We look among 12 crystals that contain aluminium for a Debye temperature of 743 K, within 20 K. The Debye temperature is computed for a single candidate at a time, using SevenNet-l3i5+D3(BJ) in SevenNet.

For each candidate, the table shows its known mean atomic mass.

```
candidate	mean atomic mass (u)
Al3InO6 (R3)	29
Sc3AlGa2N6 (Cm)	32
Al6Cd4SO12 (I-43m)	36
AlInCu2O4 (Imm2)	42
Sc4AlN5 (R-3m)	28
Al2GaInSbAs3 (Cm)	73
AlGa4As4P (Cm)	64
AlAs (wurtzite)	51
ScAlGa2S6 (R3)	40
Y2AlGa3In2O12 (R3)	42
Al4SbAs2P (Amm2)	51
RbHf2AlSO5 (Pmmm)	58
```

Earlier results for crystals that contain aluminium show a pattern. Those with a higher mean atomic mass mostly have a lower Debye temperature. This guides the choice of the next candidate.

We start with AlAs. The result is 333 K.

To bring the value up, we need a lower mean atomic mass. Sc4AlN5 has 28 u and gives 816 K.

A linear estimate points to a mean atomic mass near 31 u. The nearest remaining candidate is Sc3AlGa2N6, with 32 u. Its result is 509 K.

Draw a straight line through the last two points. It reaches the target at a mean atomic mass of roughly 29 u. Al3InO6, at 29 u, is the closest match left. It gives 731 K.

This crystal is the one that was sought, and the search stops.